The target is a defect formation energy of 3.607 eV, within 0.200 eV, among 11 point defects in crystals that contain tellurium. Each candidate is calculated separately with PBEsol in VASP.

Earlier calculations supply the following values of maximum shift of a host atom:

\begin{tabular}{lrrr}
\hline
candidate & crystal structure & defect & max. shift of a host atom (Å) \\
\hline
BiSb3Te6 & Cm & Bi-on-Sb antisite (site 3 of 3), cell of 30 atoms & 0.069 \\
BiSbTe2Se & – & Se-on-Te antisite (site 1 of 4), sheet, cell of 20 atoms & 0.051 \\
Ca4Te3Se & Pm-3m & Se vacancy, cell of 31 atoms & 0.219 \\
Cd6TeSe2S3 & Cm & Te interstitial, cell of 37 atoms & 1.618 \\
LaAsTe & Pnma & La interstitial, cell of 25 atoms & 1.883 \\
Sn2TeSe & R-3m & Sn interstitial, cell of 29 atoms & 0.919 \\
SnPb4Te3S2 & R-3m & S-on-Te antisite (site 1 of 2), cell of 30 atoms & 0.189 \\
CdHg2Te3 & P3m1 & Cd vacancy, cell of 23 atoms & 0.307 \\
ZrTi3P2Te4 & – & Ti vacancy (site 2 of 3), sheet, cell of 19 atoms & 0.404 \\
Nb3Te4 & P6\_3/m & Te-on-Nb antisite, cell of 28 atoms & 0.391 \\
Mg2HgTe2Se & I-4m2 & Mg-on-Hg antisite, +2.4\% biaxial strain in the (001) plane, cell of 30 atoms & 0.032 \\
\hline
\end{tabular}

In earlier results for point defects in crystals that contain tellurium, maximum shift of a host atom and defect formation energy mostly rise together, a larger maximum shift of a host atom coming with a higher defect formation energy. The next candidate is chosen accordingly.

For the Te-on-Nb antisite in Nb3Te4, the first candidate, the defect formation energy is 3.104 eV.

Too low. Moving to a larger maximum shift of a host atom, the next candidate is the Ti vacancy in ZrTi3P2Te4 (0.404 Å), which yields 3.741 eV.

This is the crystal that was looked for, and the search ends.